At what biaxial strain in the (11-20) plane does the minimum direct gap of BP (wurtzite) reach 3.954 eV, to within 0.020 eV? Calculations with PBE0@PBE in GPAW answer the question. The crystal structures had already been relaxed with PBEsol before these calculations were made. The choice is limited, as the calculations can be carried out only at 0, +0.8, +1.6 and +2.4 %.

We begin at 0 %, which yields 4.265 eV.

The search began at an extreme setting, and the result came out too high. That leaves settings on one side only. Trying +0.8 % next gives 4.177 eV.

The linear estimate from the two latest runs is about +2.83 %. Running at +2.4 %, the nearest possible setting, gives 3.940 eV.

That is within the tolerance, so the search stops here.